We calculate the volume per atom of MgMnTeSe (Cm) with PET-OMat-S in UPET 0.3.1 at several values of the strain along [001] under uniaxial stress until it equals 23.05 Å³ within 0.02 Å³. Runs are possible only at -1, 0, +1 and +2 %.

Start at 0 %, which gives 23.13 Å³.

The value is too high. Since stretching a crystal usually gives it more volume, the next setting is −1 %, which gives 23.04 Å³.

This lies within the tolerance. Done after two runs.